**Screening crystals that contain aluminium by formation energy**

Problem: which of 9 crystals that contain aluminium has a formation energy of −0.493 eV/atom, within 0.050 eV/atom? The formation energy is calculated with PBE in VASP 6.6.1, one candidate at a time.

Earlier calculations give the following values of mean nearest-neighbour distance for the candidates.

| candidate | structure | mean nearest-neighbour distance (Å) |
|---|---|---|
| ScAlN2 | Pmmn | 2.09 |
| AlIn4AsP4 | Imm2 | 2.54 |
| ScAl4GaN6 | P3m1 | 1.93 |
| Al2In3Sb5 | Imm2 | 2.75 |
| AlCd | R-3m | 3.00 |
| AlAg | R-3m | 2.81 |
| AlGa3P4 | P-4m2 | 2.38 |
| TiNbAl4 | F222 | 2.75 |
| InAlN2 | C2/m | 2.10 |

To choose the next candidate, use the trend seen earlier for crystals that contain aluminium: those with a larger mean nearest-neighbour distance mostly have a higher formation energy. The search begins with AlAg, which gives −0.047 eV/atom. Since the value is too high, the search moves to a smaller mean nearest-neighbour distance. The choice is AlIn4AsP4 (2.54 Å), which gives −0.294 eV/atom. The straight line through the last two points meets the target at a mean nearest-neighbour distance near 2.32 Å. The candidate closest to this is AlGa3P4 (2.38 Å): −0.472 eV/atom. The search therefore ends here, after three runs, with the crystal that reaches −0.493 eV/atom.